Our question is this: which share of Sn replaced by Ge brings the density of Si7Sn (Cm) to 2.885 g/cm³, to within 0.010 g/cm³? To find out, we run calculations with PET-OMat-S in UPET 0.3.1. One practical point before we go on: calculations can be done only at 0, 33.3, 66.7 and 100 %.

The first run, at 66.7 %, gives 2.788 g/cm³. Since the value is too low and we do not yet know which way to go, we add a run at 33.3 %, which gives 2.879 g/cm³. This falls within the tolerance, so the search is finished.